The pressure at which CdS (zinc blende) reaches a chosen lattice parameter a

I looked for the pressure at which CdS (zinc blende) has a lattice parameter a of 5.667 Å, allowing 0.010 Å either way, using PET-MAD-S 1.6 in UPET. As it stands, we can compute results at 0, 2, 4, 6 and 8 GPa and at no other settings.

At 0 GPa, the first calculation gave 5.877 Å.

It is known that pressure usually shortens the lattice parameters. As the value was too high, the next run used 2 GPa, and the result was 5.816 Å.

On a straight line through the two latest runs, the target falls at about 6.9 GPa. The run at 6 GPa, the closest available, gave 5.714 Å.

A linear estimate from the last two runs places the target at about 7.8 GPa. I ran the nearest available setting, 8 GPa, and obtained 5.671 Å.

As this is within the tolerance, no further runs were needed. The search took four runs in total.